Among 9 zinc-doped crystals, one with a substitution energy of 3.5 eV, within 0.1 eV, is sought. Candidates are calculated one at a time with r2SCAN in the unnamed plane-wave code.

The change in volume per atom of each candidate is known from earlier calculations:

```
candidate,crystal structure,defect,change in volume (%)
CdAg2SiS4,Pmn2_1,"Zn-doped, cell of 32 atoms",-1.78
HfCo4Ge6,I-42m,"Zn-doped, cell of 33 atoms",-0.52
Al5GaAs3P3,P3m1,"Zn-doped, cell of 48 atoms",-0.12
In5AgSe4S4,P-42m,"Zn-doped, cell of 28 atoms",-2.19
AlGaB4N6,Cm,"Zn-doped, cell of 72 atoms",0.20
Cd2Sn2AsP3,C2,"Zn-doped, cell of 32 atoms",-1.45
Al3Co,P4/mmm,"Zn-doped, cell of 32 atoms",1.13
NiSi,Pmmn,"Zn-doped, cell of 32 atoms",1.59
Ti3AlC,Pm-3m,"Zn-doped, cell of 40 atoms",-0.17
```

The choice is guided by earlier results for zinc-doped crystals: where the change in volume per atom is larger, the substitution energy is mostly higher as well.

Zn-doped AlGaB4N6 comes first and gives 4.4 eV. This is too high, so a crystal with a smaller change in volume per atom comes next: Zn-doped HfCo4Ge6, with -0.52 %. It gives -0.3 eV. A straight line through the last two results puts the target at a change in volume per atom of about 0.06 %. Of those left, Zn-doped Al5GaAs3P3 comes nearest (-0.12 %) and gives 1.4 eV. Change in volume per atom of the wanted crystal, as inferred from the results and the search rule: between -0.12 % and 0.20 %. No untried candidate lies in this range, so the search stops here. The closest value, 4.4 eV, belongs to Zn-doped AlGaB4N6.